In this part we want to find the biaxial strain in the (001) plane at which the volume per atom of Ge (diamond) reaches 23.401 Å³, within 0.070 Å³. To answer this we ran calculations with PBEsol in Quantum ESPRESSO 7.5. Our choice was restricted to the settings we could actually run, which were -2.4, -1.2, 0, +1.2 and +2.4 %.

The run at +1.2 % comes out at 23.190 Å³.

So far the value is too low. We know that stretching a crystal usually gives it more volume, so the next step was +2.4 %, which gave 23.518 Å³.

We could not find a setting that hits 23.401 Å³ within the tolerance. It sits between the results of the neighbouring settings +1.2 % and +2.4 %. Of these, +2.4 % comes closest with 23.518 Å³. Drawing a straight line between them suggests the target would be reached at about +2.0 %.